## Selecting from point defects in crystals that contain nitrogen by defect formation energy

We look for a crystal among 11 point defects in crystals that contain nitrogen with a defect formation energy of 1.896 eV, to within 0.400 eV. Each candidate is calculated separately, using PBEsol in the unnamed plane-wave code. The following table gives the outward shift of the neighbours for each candidate, as obtained in earlier calculations.

```
candidate     crystal structure                                               defect  mean outward shift of neighbours (Å)
Ta3CN2                      R32                          N vacancy, cell of 23 atoms                                  0.02
Ti2N                   I4_1/amd                          N vacancy, cell of 29 atoms                                  0.02
GaAlN2                      R3m                  Ga-on-Al antisite, cell of 28 atoms                                  0.05
ZrHfTiN3                   P3m1                         Ti vacancy, cell of 23 atoms                                  0.09
HfTa2Nb3N6                 Amm2    Ta-on-Nb antisite (site 2 of 3), cell of 24 atoms                                 -0.01
LiGe2N3                  Cmc2_1                         Ge vacancy, cell of 35 atoms                                  0.13
Si2N2O                   Cmc2_1                         Si vacancy, cell of 29 atoms                                  0.09
Ti2CN                      R-3m                          N vacancy, cell of 27 atoms                                  0.08
YAl6GaIn4N12                 P1    Ga-on-In antisite (site 1 of 4), cell of 24 atoms                                 -0.15
ScAlN2                   P4/mmm  N vacancy (next to 4 Al and 2 Sc), cell of 63 atoms                                  0.08
Nb2CN                      Pmm2   Nb vacancy (next to 4 C and 2 N), cell of 31 atoms                                  0.15
```

In earlier results for point defects in crystals that contain nitrogen, the defect formation energy has mostly been higher where the outward shift of the neighbours is larger, so the outward shift of the neighbours serves as a guide for picking candidates.

1. First up is the Nb vacancy in Nb2CN, with a result of 4.798 eV.
2. That is too high, so the next candidate has a smaller outward shift of the neighbours: the Ti vacancy in ZrHfTiN3, with 0.09 Å. It gives 3.608 eV.
3. A straight line through the last two results puts the target at an outward shift of the neighbours of about 0.00 Å. Of the candidates left, the Ta-on-Nb antisite in HfTa2Nb3N6 comes nearest (-0.01 Å), and it gives 0.101 eV.
4. The linear estimate from the last two results is an outward shift of the neighbours of about 0.04 Å. We take the Ga-on-Al antisite in GaAlN2, the nearest candidate left with 0.05 Å, and obtain 1.722 eV.

The result for the Ga-on-Al antisite in GaAlN2, 1.722 eV, lies within the tolerance, so we stop here. It took four runs to reach 1.896 eV.